The volume per atom of SiGe2Sn (Cm) should come to 25.1 Å³ (tolerance 0.1 Å³). The share of Sn replaced by Pb is varied, and each setting is calculated with PBEsol in GPAW 26.7.0. Calculations are limited to 0, 33.3, 66.7 and 100 %.

Beginning with 66.7 %, the value comes out at 25.5 Å³. Since the value is too high and the trend is unknown, a test run follows at 0 %: 24.7 Å³. Straight-line estimate: 33 %. The run at 33.3 %, nearest to it, yields 25.1 Å³. Close enough to 25.1 Å³. Stopped after three runs.